# Screening crystals that contain tantalum for a target density

Among 11 crystals that contain tantalum, a crystal is sought whose density equals 10.2 g/cm³ to within 0.4 g/cm³. Candidates are calculated one after the other with SevenNet-0 in SevenNet 0.13.0. For all candidates, the mean atomic mass is available beforehand. The values are as follows.

```
candidate      structure  mean atomic mass (u)
TaNbC2               P-6                    74
LaTaO4            P2_1/c                    64
TaNbAg2O6            R-3                    59
Ba4ScTa2SbO12     P4/mmm                    63
HfTa5N6             C2/m                    97
ScTa2FeO8           Imm2                    49
TaNbW2              Pmmm                   160
Ta3NbAl12          Im-3m                    60
TiTaW2           Heusler                   149
Ca2TaBiO6         P4/mmm                    57
ScTaO4              P2_1                    48
```

Within crystals that contain tantalum, earlier results show a higher density mostly accompanying a higher mean atomic mass, which guides the selection. The search begins with Ba4ScTa2SbO12, which gives 7.0 g/cm³. As the value falls short of the target, the next candidate is chosen with a higher mean atomic mass. This is HfTa5N6 (97 u), which yields 14.7 g/cm³. A straight line through the last two results puts the target at a mean atomic mass of about 77 u. TaNbC2 comes nearest among those left, at 74 u. It gives 10.1 g/cm³. For TaNbC2, the value of 10.1 g/cm³ falls within the tolerance, which concludes the search after three runs.